### Adjusting pressure to reach a chosen lattice parameter a in ZnSnO3 (R32)

Question: at which pressure does the lattice parameter a of ZnSnO3 (R32) reach 5.2059 Å, within 0.0030 Å? Calculations with r2SCAN in the unnamed code are used to find out. Runs can be done only at 0, 2.5, 5 and 7.5 GPa.

Beginning with 0 GPa, the value comes out at 5.2635 Å.
So far the value is too high. Known from physics: pressure usually shortens the lattice parameters. Next run uses 5 GPa and gives 5.2235 Å.
Drawing a straight line through the two latest results points to roughly 7.2 GPa. At 7.5 GPa, the nearest setting, the value is 5.2057 Å.
Close enough to 5.2059 Å. Stopped after three runs.